# Search among crystals that contain yttrium for a prescribed maximum zone-centre phonon frequency without LO shift

The maximum zone-centre phonon frequency without LO shift of 9 crystals that contain yttrium is computed candidate by candidate at the PET-OMAD-S level in UPET 0.3.1 until a value of 782 cm⁻¹ within 20 cm⁻¹ is obtained.

Below, the candidates are given with the volume per atom known from earlier calculations.

| candidate | structure | volume per atom (Å³) |
|---|---|---|
| YRh | CsCl type | 19.3 |
| YInB2N4 | Pmm2 | 10.8 |
| NaYZnN2 | I4mm | 14.9 |
| Y3Sc2InSb6 | P3m1 | 27.1 |
| YScIn2N4 | Cm | 12.7 |
| YPtP | half-Heusler | 20.1 |
| YSc2AlN4 | C2/m | 11.3 |
| YSc3GaN5 | Cm | 11.5 |
| LuYMg6 | P4/mmm | 24.3 |

The choice of candidates is guided by earlier results for crystals that contain yttrium, in which those with a larger volume per atom mostly show a lower maximum zone-centre phonon frequency without LO shift.

The search begins with YInB2N4, for which a maximum zone-centre phonon frequency without LO shift of 1118 cm⁻¹ is calculated. A larger volume per atom is sought next because the value is too high, and NaYZnN2, with a volume per atom of 14.9 Å³, gives 792 cm⁻¹. This result is within the tolerance, so this crystal was identified as the one sought.